# Looking through crystals that contain silver for the right maximum zone-centre phonon frequency without LO shift

This search goes through 14 crystals that contain silver looking for a maximum zone-centre phonon frequency without LO shift of 594 cm⁻¹, within 20 cm⁻¹. We run r2SCAN in the unnamed plane-wave code on one candidate at a time.

Here is the mean nearest-neighbour distance of every candidate, as found in earlier calculations.

```
candidate   structure  mean nearest-neighbour distance (Å)
MgAg2GeSe4        I-4                                2.473
AlAgPtRu        F-43m                                2.680
AgAu2Sn         P-6m2                                2.796
TaCuAg2Te4      P-42m                                2.637
AgAuO            Cmme                                2.050
GaAg          WC type                                2.795
NiAgO2           R-3m                                1.982
In2CuAgTe4        I-4                                2.674
AlAgS2           P3m1                                2.412
Y2ScAg3O6        C2/m                                2.104
ZnAgPt2          Pmmm                                2.713
CdAg2GeSe4      I-42m                                2.486
AgPd2Sn        P4/mmm                                2.802
Mg2GaAgTe4      I-42m                                2.699
```

In earlier results for crystals that contain silver, those with a larger mean nearest-neighbour distance have tended to show a lower maximum zone-centre phonon frequency without LO shift, and we use that to choose the next candidate. Starting with ZnAgPt2, we get a maximum zone-centre phonon frequency without LO shift of 194 cm⁻¹. To bring the value up to the target, we chose a crystal with a smaller mean nearest-neighbour distance, namely AgAuO at 2.050 Å. The result is 591 cm⁻¹. This is the one we were looking for, found after two runs.